### Matching a chosen effective electron mass within crystals that contain silicon

Which of 8 crystals that contain silicon has an effective electron mass of 0.668 mₑ, to within 0.010 mₑ? The effective electron mass is calculated with SCAN in GPAW, one candidate at a time. Geometries come from an earlier relaxation with PBE.

From earlier calculations, the candidates have the following values of minimum direct gap.

| candidate | structure | minimum direct gap (eV) |
|---|---|---|
| SiSnC2 | P6_3mc | 2.35 |
| HfSiO4 | F-43m | 5.31 |
| SiC | P6_3mc | 3.77 |
| SnSiO4 | P6_3mc | 3.47 |
| ZrSiO4 | F-43m | 5.38 |
| SiGeO4 | F-43m | 4.76 |
| HfSiO4 | Cmmm | 2.40 |
| SnSiO4 | F-43m | 3.48 |

Earlier results suggest a rule for crystals that contain silicon. Those with a larger minimum direct gap mostly show a larger effective electron mass, and the next candidate is picked accordingly.

For SnSiO4 (P6_3mc), the first candidate, the effective electron mass is 0.487 mₑ.

The result falls short. Choosing a larger minimum direct gap leads to HfSiO4 (F-43m) (5.31 eV), which gives 0.640 mₑ.

That is too low, so next comes a crystal with a larger minimum direct gap: ZrSiO4, at 5.38 eV. It gives 0.664 mₑ.

The crystal matches the target of 0.668 mₑ, so no further crystals need checking.